### The surface energy across films with (10-10) faces and the search for a chosen value

The aim is to identify, among 16 films with (10-10) faces, one with a surface energy of 1.66 J/m² within 0.10 J/m², and to this end the candidates are calculated one at a time with PET-MAD-S 1.6 in UPET 0.3.1. The table below gives the mean nearest-neighbour distance of the candidates, taken from earlier calculations.

\begin{tabular}{lrrr}
\hline
candidate & crystal structure & film & mean nearest-neighbour distance (Å) \\
\hline
CdSe(10-10) & wurtzite & 14.9 Å & 2.6131 \\
Mg5Pb(10-10) & P-62m & 14.5 Å & 3.1429 \\
Pd2Si(10-10) & P-62m & 16.8 Å & 2.4382 \\
CdTe(10-10) & wurtzite & 7.9 Å & 2.7664 \\
Ti2Ga(10-10) & P6\_3/mmc & 11.6 Å & 2.6249 \\
Al5W(10-10) & P6\_322 & 4.3 Å & 2.6112 \\
AlCd(10-10) & R-3m & 6.0 Å & 2.8721 \\
ZrNbC2(10-10) & R-3m & 3.7 Å & 2.1298 \\
AlW2N(10-10) & P6\_3/mmc & 7.4 Å & 2.2450 \\
Al2In(10-10) & CdI2 type & 13.3 Å & 2.8087 \\
MgSe(10-10) & wurtzite & 11.0 Å & 2.5194 \\
HfTi2N3(10-10) & P-3m1 & 10.6 Å & 2.0542 \\
HgTe(10-10) & wurtzite & 8.0 Å & 2.7730 \\
Ta2C(10-10) & CdI2 type & 10.8 Å & 2.1461 \\
PdTe(10-10) & NiAs type & 3.6 Å & 2.7205 \\
Co2NiSi6(10-10) & P-3m1 & 13.0 Å & 2.2727 \\
\hline
\end{tabular}

Among films with (10-10) faces, a larger mean nearest-neighbour distance has mostly gone together with a lower surface energy in earlier results, which provides a guide for the search.

The first crystal calculated is Mg5Pb(10-10), which gives 0.77 J/m². This falls short of the target, and the search therefore turns to a crystal with a smaller mean nearest-neighbour distance, namely Al2In(10-10) (2.8087 Å). Its result is 0.42 J/m². Contrary to what the rule of thumb suggests, the value for Al2In(10-10) lies further from the target, and the mean nearest-neighbour distance clearly does not account for everything. The search proceeds nonetheless. Because the value is below the target, MgSe(10-10) is tried next, since its mean nearest-neighbour distance of 2.5194 Å is smaller. It returns 0.49 J/m². The result is too low, so a candidate with a smaller mean nearest-neighbour distance is needed, and AlW2N(10-10), at 2.2450 Å, gives 3.09 J/m². From a straight line through the last two results, the target should correspond to a mean nearest-neighbour distance of roughly 2.3959 Å, and the nearest remaining candidate, Pd2Si(10-10) with 2.4382 Å, gives 1.63 J/m². The search therefore ends with this crystal, which matches the target of 1.66 J/m² after five runs.